### Adjusting strain along [100] under uniaxial stress to reach a set volume per atom for PdRuSiGe (P2_1)

Question: at which strain along [100] under uniaxial stress does the volume per atom of PdRuSiGe (P2_1) reach 13.725 Å³, within 0.004 Å³? Answered by calculations with PBEsol in VASP 6.6.1. Only the following settings are open for runs: -1.5, -0.75, 0, +0.75 and +1.5 %.

Initial setting +1.5 %. Result: 13.815 Å³. Current value: too high. Since stretching a crystal usually gives it more volume, the next setting is +0.75 %. Result: 13.788 Å³. From a linear estimate through the last two points, the target lies at about −1.00 %. The nearest setting available is −0.75 %, which gives 13.741 Å³. The last two runs, joined by a straight line, put the target near −1.26 %. At −1.5 %, the nearest setting, the result is 13.725 Å³. That meets the target 13.725 Å³ within tolerance. Search stopped after four runs.

Below is a list of each run from first to last.

```
strain (%),volume per atom (Å³)
1.5,13.815
0.75,13.788
-0.75,13.741
-1.5,13.725
```